# Finding the biaxial strain in the (001) plane that gives B4SbAs3 (Cm) a chosen density

The target is a density of 5.601 g/cm³ for B4SbAs3 (Cm), within 0.010 g/cm³. The setting to vary is the biaxial strain in the (001) plane. Each run uses PBEsol in Quantum ESPRESSO 7.5. The available settings are -3, -2, -1 and 0 %. No others can be used.

A run at 0 % comes first. It returns 5.519 g/cm³. The value so far is too low. We know that stretching a crystal usually lowers its density. The next setting is therefore -2 %. It gives 5.695 g/cm³.

From the last two runs, a straight line gives about -0.9 %. We take -1 %, the nearest setting. It returns 5.606 g/cm³. This is close enough. The search is complete after three runs.